Searching films with (001) faces that contain oxygen for a target band gap

Which of 16 films with (001) faces that contain oxygen has a band gap of 2.692 eV, within 0.200 eV? The band gap is calculated with PBEsol in GPAW, one candidate at a time. The table below collects the mean nearest-neighbour distance of the candidates, as found in earlier calculations.

```
candidate       crystal structure                     film  mean nearest-neighbour distance (Å)
Ba2PbO4(001)               I4/mmm                    6.6 Å                               2.3457
GeO2(001)                I4_1/amd                    4.6 Å                               1.9114
TiO2(001)                    Pnma                    4.5 Å                               1.8523
Sc2TaNbO8(001)               Immm                    6.8 Å                               1.9560
TiGeO4(001)                P2_1/c                    4.9 Å                               1.8130
Mg3Ni2O5(001)                   –  10 Å, Ni at the surface                               2.0686
CaSeO4(001)                I4_1/a                    5.8 Å                               1.7770
AlPO4(001)                   P2_1                    4.5 Å                               1.5778
TiGe2O6(001)                 C2/c                   10.5 Å                               1.7840
CdO(001)                rock salt                   21.2 Å                               2.3396
Ta2ZnO6(001)                   C2                   17.5 Å                               1.8723
ZrTiO4(001)                I4_1/a                    5.2 Å                               1.8805
VCr2O6(001)              P4_2/mnm                   17.1 Å                               1.8379
SbO2(001)                    C2/c                    9.1 Å                               2.0028
HfTiO4(001)                  P2_1                    5.0 Å                               1.9444
SrWO4(001)                 I4_1/a                    5.9 Å                               1.8979
```

Since earlier results for films with (001) faces that contain oxygen show that those with a larger mean nearest-neighbour distance mostly have a smaller band gap, the mean nearest-neighbour distance of each candidate offered a guide to where its band gap would lie.

1. The first candidate is TiGeO4(001), and its band gap comes out as 2.391 eV.
2. This is below the target, and TiGe2O6(001) is chosen next for its smaller mean nearest-neighbour distance of 1.7840 Å. It yields 2.745 eV.

This is the crystal sought, since its result meets the target of 2.692 eV.